The question is at which biaxial strain in the (100) plane the band gap of TiSiO4 (I4_1md) reaches 1.598 eV, within 0.006 eV. Calculations with PBE in VASP answer it. Calculations can be performed at -1.5, -0.75, 0, +0.75 and +1.5 % and at no other setting.

Run 1: 0 %. Result: 1.565 eV.
The value is too low. A single run cannot show the direction. So a second run is made at +1.5 %, giving 1.493 eV.
The last two results define a straight line. It meets the target near -0.69 %. The next run is at -0.75 %, the nearest available setting, and gives 1.595 eV.
This lies within the tolerance. The search ends after three runs.

Below, the runs are listed in the order in which they were carried out.

| strain (%) | band gap (eV) |
|---|---|
| 0 | 1.565 |
| 1.5 | 1.493 |
| -0.75 | 1.595 |